The minimum direct gap of SiC (P6_3mc) should come to 2.848 eV, within 0.020 eV. I searched for the biaxial strain in the (11-20) plane that does this, using PBEsol in SIESTA. The calculations can only be done at 0, +1, +2 and +3 %, so those are the values to pick from.

The first run, at 0 %, gave 3.020 eV. The first run used a setting at one end of the range, and its value was too high. So only settings on one side are left. Next I tried +1 %. It gives 2.962 eV. A straight line through the two latest results hits the target near +3.0 %. The nearest setting is +3 %, and there the result was 2.817 eV. The target lies between the results at +1 % and +3 %. So I tried +2 %, which lies between them. It gave 2.894 eV. I could not reach 2.848 eV. The neighbouring settings +2 % and +3 % bracket it, but both results are outside the tolerance. +3 % is closest, with 2.817 eV. A straight line between them crosses the target near +2.6 %.

Below is each run I described, in the same order.

| strain (%) | minimum direct gap (eV) |
|---|---|
| 0 | 3.020 |
| 1 | 2.962 |
| 3 | 2.817 |
| 2 | 2.894 |